Out of 10 crystals that contain zinc, one with an effective hole mass of 3.0 mₑ is sought, within 0.1 mₑ. Each candidate is calculated in turn with PBE in GPAW. For each candidate, the minimum direct gap is already known from previous calculations. The table lists these values.

```json
[
  {"candidate": "Mg3Zn3Cd2O8", "structure": "P3m1", "minimum direct gap (eV)": 0.7},
  {"candidate": "ZnGeP2", "structure": "Pna2_1", "minimum direct gap (eV)": 1.1},
  {"candidate": "Zn2HgSe2S", "structure": "I-4m2", "minimum direct gap (eV)": 0.4},
  {"candidate": "ZnCdSn2O4", "structure": "Pm", "minimum direct gap (eV)": 0.9},
  {"candidate": "HfZn2SiO6", "structure": "R3", "minimum direct gap (eV)": 3.3},
  {"candidate": "Zn4TeSe3", "structure": "Cm", "minimum direct gap (eV)": 0.8},
  {"candidate": "Zn2AlCuSe4", "structure": "I-42m", "minimum direct gap (eV)": 0.8},
  {"candidate": "ZnPdPb2O6", "structure": "R3", "minimum direct gap (eV)": 0.4},
  {"candidate": "Zn3CdTe4", "structure": "P3m1", "minimum direct gap (eV)": 0.8},
  {"candidate": "Sr3ZnPtO6", "structure": "R-3c", "minimum direct gap (eV)": 2.6}
]
```

Earlier results for crystals that contain zinc show that those with a larger minimum direct gap mostly have a larger effective hole mass. This guides the choice of the next candidate.

The search starts with Zn4TeSe3, which gives 0.2 mₑ. The result is below the target. A crystal with a larger minimum direct gap is next, HfZn2SiO6 at 3.3 eV, and it gives 3.0 mₑ. That settles it: this is the crystal that was looked for.